Target: an elastic constant C13 of 18 GPa within 4 GPa, among 12 crystals that contain strontium. Each candidate is calculated in turn with SevenNet-0 in SevenNet. Known volumes per atom of the candidates, taken from earlier calculations, are listed below.

```
candidate,structure,volume per atom (Å³)
BaSrIrO4,I4mm,15.1
SrRu2PbO6,P4/mmm,12.7
SrS2,I4/mcm,24.4
Sr2ZrVS6,P-3m1,23.6
BaSrTiNbO6,P4/mmm,13.4
SrGe2PbO6,P4/mmm,11.7
Sr2CoNiO5,P4/mmm,12.8
SrCa6Si,P4/mmm,36.5
SrCaTi2O6,P4/mmm,12.0
Sr2CuTeO6,I4/m,13.1
SrCaTa2O6,P4/mmm,13.3
BaSr2Nb3O9,P4/mmm,13.9
```

For crystals that contain strontium, earlier results link a larger volume per atom mostly to a lower elastic constant C13. The choice of candidates follows this.

Starting with Sr2CoNiO5: elastic constant C13 74 GPa. The result is too high, which points to a larger volume per atom. The next candidate is therefore Sr2ZrVS6, with a volume per atom of 23.6 Å³, and it gives 20 GPa. Close enough to 18 GPa, so this is the crystal sought.